# Searching over biaxial strain in the (110) plane for a target minimum direct gap in SrF2 (fluorite)

Using PBEsol in Quantum ESPRESSO, I searched for the biaxial strain in the (110) plane that brings the minimum direct gap of SrF2 (fluorite) to 6.76 eV, within 0.01 eV. The available settings are -1.2, 0, +1.2 and +2.4 %. No runs are possible between or beyond these values.

The first run, at 0 %, gave 6.96 eV.
The value is too high, and one run alone does not show the direction. A second run at +2.4 % gave 6.76 eV.
Since this lies within the tolerance, no further runs were needed. The search took two runs in total.